# Searching crystals that contain cadmium for a target Debye temperature

The question is which of 12 crystals that contain cadmium has a Debye temperature of 284.68 K. A tolerance of 4.00 K is allowed. Each candidate is calculated one at a time with r2SCAN in GPAW.

The volume per atom of every candidate is known from earlier calculations. It is shown below.

\begin{tabular}{lrr}
\hline
candidate & structure & volume per atom (Å³) \\
\hline
Cd2GeSnAsP3 & P1 & 24.58 \\
HfCd2 & cubic Laves & 20.59 \\
Cd4TeSeS2 & Pm & 28.31 \\
YCd & CsCl type & 25.99 \\
Zn2CdTe3 & P3m1 & 30.46 \\
HgCdTe2 & P6\_3mc & 35.27 \\
ZnCdHgSe3 & P3m1 & 26.96 \\
LiLaCdSb2 & Pmmm & 26.34 \\
Cd3TeS2 & P3m1 & 28.29 \\
CdSe & wurtzite & 28.76 \\
ZnCd2Te3 & I-4m2 & 32.72 \\
ZnCd2Se3 & P3m1 & 26.64 \\
\hline
\end{tabular}

Among crystals that contain cadmium, a larger volume per atom mostly goes with a lower Debye temperature. Earlier results show this. We use it to pick the next candidate. We start with HgCdTe2. The result is 147.34 K. Too low. The next candidate needs a smaller volume per atom. We take Cd2GeSnAsP3, at 24.58 Å³. The result is 296.92 K. The linear estimate from the last two results is a volume per atom of about 25.45 Å³. The closest remaining candidate is YCd, with 25.99 Å³. Its result is 250.63 K. The search ends without a match. The results so far and the search rule place the wanted crystal at a volume per atom between 24.58 Å³ and 25.99 Å³. None of the untried candidates lies in that range. The closest result is that of Cd2GeSnAsP3, at 296.92 K.